## Finding the biaxial strain in the (0001) plane that gives InAg (P-3m1) a chosen volume per atom

At what biaxial strain in the (0001) plane does the volume per atom of InAg (P-3m1) come to 20.862 Å³, within 0.020 Å³? I answered this with AM05 calculations in SIESTA. Only a fixed set of settings was available for the calculations, namely 0, +1, +2 and +3 %, so the answer has to be one of these.

Starting at 0 % gives a value of 20.749 Å³. It is known that stretching a crystal usually gives it more volume. As the result up to this point was too low, this pointed towards +2 %, which gave 20.976 Å³. A linear estimate from the last two runs puts the target at roughly +1.0 %, so the next run was at +1 %, the closest setting available. It gives 20.866 Å³. As this falls within the tolerance, no further runs were needed.

The runs are set out below in the order they were done.

| strain (%) | volume per atom (Å³) |
|---|---|
| 0 | 20.749 |
| 2 | 20.976 |
| 1 | 20.866 |